**Pressure and the c-axis lattice thermal conductivity at 300 K of ZnBeS2 (P-4m2)**

In this example, runs with PBEsol in Quantum ESPRESSO 7.5 are made at different settings of pressure until the c-axis lattice thermal conductivity at 300 K of ZnBeS2 (P-4m2) lies within 0.30 W/(m K) of 25.79 W/(m K). Runs can be carried out at 0, 1.5, 3 and 6 GPa, and at no other setting.

We begin at 0 GPa, which yields 22.80 W/(m K).

An extreme setting was used first, and the value it produced is below the target. Because no setting lies further out, the search proceeds inward to 3 GPa, which gives 25.94 W/(m K). Since this value is within the tolerance, no further run is needed. In total, the search took two runs.